A crystal with a chosen maximum zone-centre phonon frequency without LO shift among crystals of space group P-4m2 that contain germanium

Aim: find which of 13 crystals of space group P-4m2 that contain germanium has a maximum zone-centre phonon frequency without LO shift of 382.67 cm⁻¹, within 20.00 cm⁻¹. The maximum zone-centre phonon frequency without LO shift is calculated with PBEsol in VASP 6.6.1, one candidate at a time.

Earlier calculations give the mean nearest-neighbour distance of each candidate. The table lists them.

| candidate | mean nearest-neighbour distance (Å) |
|---|---|
| Si7Ge | 2.360 |
| GeSiC2 | 1.915 |
| TiGeO4 | 1.853 |
| Ge3Pb | 2.555 |
| Zr2SiGeS2 | 2.612 |
| ZrSiGe2 | 2.465 |
| HfGeO4 | 1.941 |
| ZrHfGe2O8 | 1.930 |
| GePb2C | 2.453 |
| Si3Ge | 2.368 |
| ZrGeO4 | 1.951 |
| GePbC2 | 2.074 |
| Zr3GeO8 | 2.013 |

Earlier data on crystals of space group P-4m2 that contain germanium: mean nearest-neighbour distance and maximum zone-centre phonon frequency without LO shift mostly move in opposite directions. So a larger mean nearest-neighbour distance points to a lower maximum zone-centre phonon frequency without LO shift. This guides the selection.

First candidate: GePb2C. Its maximum zone-centre phonon frequency without LO shift comes out at 429.25 cm⁻¹.

The result is too high. Next is a crystal with a larger mean nearest-neighbour distance: Ge3Pb, with 2.555 Å. It gives 240.04 cm⁻¹.

A straight line through the last two results puts the target at a mean nearest-neighbour distance of about 2.478 Å. Closest among those left is ZrSiGe2 (2.465 Å), which gives 324.91 cm⁻¹.

Status after three runs: no crystal found. The wanted mean nearest-neighbour distance lies between 2.453 Å and 2.465 Å, according to the data and the search rule. No candidate left to try has a mean nearest-neighbour distance in this window. The closest result came from GePb2C (429.25 cm⁻¹).